We look among 10 crystals that contain tellurium for one with a longitudinal speed of sound of 2.94 km/s, to within 0.05 km/s. Each candidate is calculated separately with MACE-MPA-0 in MACE.

For each candidate we already have the volume per atom from previous calculations, as listed here:

```
candidate	volume per atom (Å³)
K2Pd3Te4 (Fddd)	30.567
MgHg2Te3 (P3m1)	36.275
InTlTe2 (I4/mcm)	35.032
PdPt3Te5Se3 (R3)	23.094
Ga2Cu2TeS3 (C2)	21.300
SnPb3Te4 (Cmmm)	34.764
Rb2TeBr6 (Fm-3m)	38.400
ZnCdTe2 (I-42d)	33.079
CaZnTeSe (P3m1)	33.233
LiAuTe4 (P2/c)	30.180
```

We rely on a trend seen earlier for crystals that contain tellurium: where the volume per atom is larger, the longitudinal speed of sound is mostly lower. This helps decide which candidate comes next.

Run 1: ZnCdTe2, giving 3.35 km/s.

Too high. We move to a crystal with a larger volume per atom, namely MgHg2Te3 (36.275 Å³), which gives 2.94 km/s.

This crystal meets the target of 2.94 km/s within the tolerance, so it is the one we were looking for, found after two runs.